Which pressure puts the mean nearest-neighbour distance of Nb3RuCN2 (I4mm) at 2.1511 Å, within 0.0007 Å? Calculations with SevenNet-0 in SevenNet 0.13.0 settle it. Runs are only available at 0, 2, 4 and 6 GPa.

Starting at 0 GPa: 2.1560 Å. The value is too high, and since pressure usually brings the atoms closer together, the next run uses 2 GPa. It gives 2.1511 Å. That is close enough, so the search stops after two runs.